Finding a crystal of the required effective electron mass among crystals of space group Pm

This search goes through 10 crystals of space group Pm one at a time, calculating the effective electron mass with PBEsol in CP2K, until one reaches 0.309 mₑ within 0.030 mₑ.

Earlier calculations give the following values of minimum direct gap for the candidates.

```
candidate  minimum direct gap (eV)
Ta3Al3N8                     2.420
SiGe2SnO8                    1.550
Si4GeSnN8                    3.027
ZrHf2GeO8                    4.046
ZrWO5                        1.128
Ga6SbAsP4                    0.366
ZrHf2TiO8                    3.055
HfSi5N8                      2.951
Ge2SnN4                      0.910
ZrSi5N8                      2.665
```

Earlier results for crystals of space group Pm show that those with a larger minimum direct gap mostly have a larger effective electron mass, which guides the choice here.

We begin with Ga6SbAsP4. Its effective electron mass is calculated as 0.070 mₑ.

Too low. Moving to a larger minimum direct gap, we try Ge2SnN4 (0.910 eV), which gives 0.180 mₑ.

On a straight line through the last two results, the target would lie at a minimum direct gap of roughly 1.548 eV. Among the remaining candidates SiGe2SnO8 comes closest, with 1.550 eV. It gives 0.236 mₑ.

The last two results, joined by a straight line, point to a minimum direct gap of about 2.384 eV. Running Ta3Al3N8 (2.420 eV), the nearest remaining, gives 0.957 mₑ.

Search closed without a match. On the results so far and the rule guiding the search, the crystal sought should have a minimum direct gap between 1.550 eV and 2.420 eV, but none of the untried candidates falls in that range. The nearest result was that of SiGe2SnO8, at 0.236 mₑ.